Which of 9 crystals that contain indium has a formation energy of −1.225 eV/atom, within 0.050 eV/atom? The formation energy is calculated with LDA in SIESTA, one candidate at a time. Earlier calculations provide the mean nearest-neighbour distance for each candidate, as listed in the table.

<table>
<tr><th>candidate</th><th>structure</th><th>mean nearest-neighbour distance (Å)</th></tr>
<tr><td>NaInO</td><td>P4/mmm</td><td>2.252</td></tr>
<tr><td>InCuSn2</td><td>P-6m2</td><td>2.720</td></tr>
<tr><td>HfIn2Cu2SnO8</td><td>Imm2</td><td>2.039</td></tr>
<tr><td>GaInN2</td><td>Pm</td><td>1.992</td></tr>
<tr><td>Ga2InP3</td><td>Cm</td><td>2.376</td></tr>
<tr><td>LiInSe2</td><td>P3m1</td><td>2.491</td></tr>
<tr><td>InCoCuPd</td><td>F-43m</td><td>2.602</td></tr>
<tr><td>InAgAuPd3</td><td>P3m1</td><td>2.708</td></tr>
<tr><td>InAuSn</td><td>Cm</td><td>2.785</td></tr>
</table>

In earlier results for crystals that contain indium, the mean nearest-neighbour distance and the formation energy mostly rise together. A larger mean nearest-neighbour distance thus points to a higher formation energy. This guides the choice. First comes InAuSn. Its result is −0.089 eV/atom. This is too high. So a crystal with a smaller mean nearest-neighbour distance is next: NaInO, with a mean nearest-neighbour distance of 2.252 Å. It gives −1.205 eV/atom. This is the crystal that was sought.